## Target maximum atomic spin moment in crystals that contain boron

We search 14 crystals that contain boron for a maximum atomic spin moment of 1.04 μB, within 0.08 μB. One candidate is calculated at a time, with PBE in FLEUR. Before these calculations, all structures had been relaxed with PBEsol. The following table gives the known density of states near the Fermi level of the candidates. All values are from earlier calculations.

<table>
<tr><th>candidate</th><th>DOS within 0.2 eV of the Fermi level (states/eV per atom)</th></tr>
<tr><td>CrB2 (P6/mmm)</td><td>0.855</td></tr>
<tr><td>FeWMoB2 (Cmmm)</td><td>0.500</td></tr>
<tr><td>Mn2AlB2 (Cmmm)</td><td>0.537</td></tr>
<tr><td>Co2B (I4/mcm)</td><td>1.028</td></tr>
<tr><td>PrNi2B2C (I4/mmm)</td><td>1.562</td></tr>
<tr><td>MnB (Pnma)</td><td>0.554</td></tr>
<tr><td>Fe2CoPtB2 (Cm)</td><td>0.831</td></tr>
<tr><td>FeCo2NiB2 (Cm)</td><td>1.037</td></tr>
<tr><td>FeB (Cmcm)</td><td>0.783</td></tr>
<tr><td>ErCoAuB2 (I-4m2)</td><td>3.277</td></tr>
<tr><td>FeNiB2 (Amm2)</td><td>0.423</td></tr>
<tr><td>FeCoB (Ima2)</td><td>0.704</td></tr>
<tr><td>ErCoCuB2 (I-4m2)</td><td>3.235</td></tr>
<tr><td>FePtB2 (Imma)</td><td>0.531</td></tr>
</table>

For crystals that contain boron, earlier results link the two properties. Those with a higher density of states near the Fermi level mostly have a larger maximum atomic spin moment. The next candidate is chosen on this basis.

We start with FeCoB. It gives 1.98 μB.

This is too high. So a crystal with a lower density of states near the Fermi level is next: FeNiB2, with 0.423 states/eV per atom. It gives 1.04 μB.

The search is complete. This is the crystal it was looking for.